## Tuning the volume per atom of SiC (P6_3mc) by biaxial strain in the (0001) plane

We ask at which biaxial strain in the (0001) plane the volume per atom of SiC (P6_3mc) reaches 11.0 Å³, within 0.1 Å³. PBEsol calculations in VASP answer this. Calculations are available only at 0, +1.5, +3 and +4.5 %.

At 0 %, the result is 10.4 Å³. The value so far is too low. Since stretching a crystal usually gives it more volume, the next run uses +1.5 %. It gives 10.6 Å³. A linear estimate from the last two runs gives about +4.5 %. We run at +4.5 %, the closest setting, and obtain 11.2 Å³. A straight line through the last two runs reaches the target at about +3.5 %. The nearest available setting is +3 %. It gives 10.9 Å³. The tolerance is met, and the search ends here.